Searching films with (11-20) faces for a target ionisation energy

The aim is to find, among 14 films with (11-20) faces, one with an ionisation energy of 5.98 eV (tolerance 0.07 eV). Candidates are calculated one by one using RPBE in SIESTA 5.4.2. All structures were relaxed with PBE in an earlier step, and were not relaxed again for these calculations. For each candidate, the band gap is already known from earlier calculations and is given here.

| candidate | crystal structure | film | band gap (eV) |
|---|---|---|---|
| In5As2P2N(11-20) | R3m | 8.3 Å | 0.858 |
| ZnSiN2(11-20) | P3m1 | 9.2 Å | 1.124 |
| Mg2ZnHgTe4(11-20) | R3m | 6.9 Å | 1.910 |
| Ba3SbN(11-20) | P6_3/mmc | 11.4 Å | 0.693 |
| AlAs(11-20) | wurtzite | 4.0 Å | 2.075 |
| MgZn4Te5(11-20) | R3m | 4.4 Å | 2.837 |
| YAlO3(11-20) | R-3c | 5.3 Å | 4.119 |
| Zn5Se2S3(11-20) | R3m | 7.9 Å | 2.731 |
| Ga2AsP(11-20) | R3m | 6.0 Å | 0.459 |
| GaAs(11-20) | wurtzite | 12.2 Å | 1.208 |
| CdPbTe2(11-20) | R-3m | 4.5 Å | 1.171 |
| Si3Ge2Sn(11-20) | P3m1 | 6.1 Å, H-capped | 1.605 |
| La2ZnP2Te(11-20) | P-6m2 | 9.2 Å | 1.150 |
| Ga2O3(11-20) | R-3 | 10.2 Å | 2.085 |

Earlier work on films with (11-20) faces suggests that their band gaps and ionisation energies mostly rise together, a larger band gap going with a higher ionisation energy. That guided the selection here. A first calculation for Mg2ZnHgTe4(11-20) returns 5.26 eV. With the result too low, the next choice is Zn5Se2S3(11-20), which has a larger band gap (2.731 eV). The calculation gives 6.02 eV. As this is close enough to the target of 5.98 eV, no further crystals were examined.